**Which of the crystals of space group R-3m has the minimum direct gap we are after?**

Here we search for a minimum direct gap of 1.3 eV, within 0.3 eV, among 10 crystals of space group R-3m. Candidates are calculated one at a time with G0W0@PBE in ABINIT 10.8.3. All calculations start from structures relaxed beforehand with PBEsol. We already know the mean atomic mass of all candidates. They are listed below.

```
candidate,mean atomic mass (u)
Cu2S,53
Cu3AgO2,55
ScAlN2,25
CsICl2,83
MgO2,19
Cu2O,48
NaClF2,24
Cu2Se,69
RbClF2,40
ScGaN2,36
```

Earlier results tell us something useful here: among crystals of space group R-3m, the minimum direct gap is mostly smaller when the mean atomic mass is higher. The choice of candidates follows this trend.

1. We start with Cu2Se. Its minimum direct gap is 0.4 eV.
2. That is too low, so the next candidate should have a lower mean atomic mass: Cu3AgO2, with 55 u. It gives 1.5 eV.

The result is within the tolerance, and this crystal is the one the search was after.